For 15 crystals of four elements, the aim is to find one with a formation energy of -0.19 eV/atom (tolerance 0.03 eV/atom). The formation energy was obtained one candidate at a time, using rVV10 in VASP. Earlier calculations provide mean nearest-neighbour distance for all candidates, as summarised below.

```
candidate	structure	mean nearest-neighbour distance (Å)
InBi2SbS6	R3m	2.750
Al2GaIn2N5	R3m	1.974
GeSnSeS	Pmc2_1	2.604
Ca2In2SbAs	P4mm	2.899
GeBi3SbTe7	P3m1	3.112
Sc2GeSb2Te7	P3m1	2.975
CoCuH4O4	P-1	1.190
TiWTe2S2	P-6m2	2.640
GeBi2Te2Se2	R3m	2.987
FeCoNi2B2	Fmm2	2.137
MnCoNiSi	F-43m	2.462
HfNiPbO4	I4mm	2.019
ZrPtP2Br2	Pm	2.541
MoSnSe3S	P3m1	2.654
Ge4TeSeS2	Pm	2.560
```

For crystals of four elements, earlier results show that a larger mean nearest-neighbour distance mostly goes with a higher formation energy. This was used to guide the choice.

CoCuH4O4 was calculated first and gives -0.89 eV/atom. The value is too low. A candidate with a larger mean nearest-neighbour distance, Al2GaIn2N5 at 1.974 Å, was calculated next and yields -0.59 eV/atom. The linear estimate based on the last two points gives a mean nearest-neighbour distance of about 3.019 Å. Among the candidates not yet calculated, GeBi2Te2Se2 is closest at 2.987 Å. It gives -0.26 eV/atom. As the result is below the target, GeBi3SbTe7 was chosen next for its larger mean nearest-neighbour distance (3.112 Å). This gives -0.18 eV/atom. This crystal meets the tolerance and is the one that was looked for.